# Which of the crystals of two elements has the wanted band gap

Question: which of 11 crystals of two elements has a band gap of 2.3 eV, within 0.2 eV? We calculate the band gap with PBEsol+D3(BJ) in GPAW, one candidate at a time. Before these calculations, the structures had been relaxed with PBEsol. The table lists the known mean atomic mass of each candidate.

| candidate | mean atomic mass (u) |
|---|---|
| InSb (C2/m) | 118.3 |
| GeS2 (Fdd2) | 45.6 |
| GaP (zinc blende) | 50.3 |
| NaSb2 (cubic Laves) | 88.8 |
| LiC (WC type) | 9.5 |
| NaN3 (C2/m) | 16.3 |
| GaSb (Pa-3) | 95.7 |
| BSb (zinc blende) | 66.3 |
| BeSe (zinc blende) | 44.0 |
| HgTe (zinc blende) | 164.1 |
| SiO2 (P1) | 20.0 |

Among crystals of two elements, a higher mean atomic mass has mostly gone with a smaller band gap in earlier results, so the search uses that.

We start with GaSb, which gives 0.0 eV. Below target. Next is BeSe, with a lower mean atomic mass of 44.0 u. Result: 3.7 eV. Join the last two results with a straight line and the target falls at a mean atomic mass near 63.6 u. We take BSb, with 66.3 u, and get 0.7 eV. The last two results, on a straight line, point to a mean atomic mass of about 54.4 u. GaP is closest with 50.3 u and gives 1.5 eV. A straight line through the last two results puts the target at a mean atomic mass of about 34.3 u. Of the candidates left, GeS2 comes nearest, at 45.6 u, and gives 2.4 eV. That matches the target of 2.3 eV, so this crystal is the one, found after five runs.